The question considered is which of 12 crystals that contain cadmium reaches a minimum optical phonon frequency of 16.30 cm⁻¹, with a tolerance of 2.00 cm⁻¹. The minimum optical phonon frequency is computed candidate by candidate, with PET-OMAD-S in UPET. The table below lists, for each candidate, the volume per atom obtained in earlier calculations.

\begin{tabular}{lrr}
\hline
candidate & structure & volume per atom (Å³) \\
\hline
Mg3CdTe2Se2 & Pm & 30.010 \\
Cd8Te3Se4S & P3m1 & 29.897 \\
CdAg3 & Cu3Au type & 17.309 \\
ScTaCd2As2 & F222 & 18.443 \\
CdSiP2 & I-42d & 20.921 \\
Cd3AsP & Pmm2 & 24.138 \\
HgCdSe2 & P3m1 & 28.474 \\
ZnCd3HgTe5 & R3m & 33.048 \\
TiZnCdSe4 & I-4 & 25.292 \\
La2CdGe & Amm2 & 28.278 \\
Zn2Cd & P6/mmm & 16.820 \\
Zn2CdSe2S & I-4m2 & 23.015 \\
\hline
\end{tabular}

The choice of candidate is guided by earlier results for crystals that contain cadmium: where the volume per atom is larger, the minimum optical phonon frequency is mostly lower.

1. The first calculation, for HgCdSe2, yields 23.66 cm⁻¹.
2. As the result exceeds the target, the next candidate should have a larger volume per atom. Mg3CdTe2Se2, with 30.010 Å³, yields 28.91 cm⁻¹.
3. For Mg3CdTe2Se2, the value departed from the target against expectation, which indicates that the volume per atom is not the only relevant factor. To bring the result down, a crystal with a larger volume per atom is chosen, namely ZnCd3HgTe5 at 33.048 Å³, and it yields 18.09 cm⁻¹.

As the result falls within the tolerance, this crystal is the one the search was for.